### Biaxial strain in the (0001) plane as a control on the density of GaS (P6_3/mmc)

At which biaxial strain in the (0001) plane does the density of GaS (P6_3/mmc) come to 3.99 g/cm³, within 0.01 g/cm³? We answer this with PBE+D3(BJ) calculations in VASP 6.6.1. Runs are available at -2.25, -1.5, -0.75 and 0 % and at no other setting.

A first calculation at −1.5 % gives 4.03 g/cm³. With the value too high, the study turns to the side that the physics favours, because stretching a crystal usually lowers its density. It runs 0 % and obtains 3.94 g/cm³. From the last two runs, a linear estimate puts the target at about −0.83 %. The run at −0.75 %, the nearest available setting, returns 3.98 g/cm³. The value is close enough to the target, so the search concludes after three runs.